Selecting among crystals with the rock-salt structure that contain bismuth by volume per atom

Which of 12 crystals with the rock-salt structure that contain bismuth has a volume per atom of 26.19 Å³, within 0.40 Å³? To answer this, the volume per atom is calculated with PBE in the unnamed plane-wave code for one candidate after another. Below is a table of the candidates and their known mean atomic mass.

```
candidate  mean atomic mass (u)
RuBi                     155.02
CoBi                     133.96
BiSe                     143.98
BiTe                     168.29
MoBi                     152.47
BiP                      119.98
SiBi                     118.53
AuBi                     202.97
BBi                      109.89
AgBi                     158.43
TaBi                     194.96
BiC                      110.50
```

The selection is guided by a trend seen in earlier results for crystals with the rock-salt structure that contain bismuth: a higher mean atomic mass mostly comes with a larger volume per atom. First, BiC is calculated, giving 16.93 Å³. Since the value is too low, the next choice is AgBi, with a higher mean atomic mass of 158.43 u. The result is 26.47 Å³. With this result, the search for a crystal near 26.19 Å³ is complete.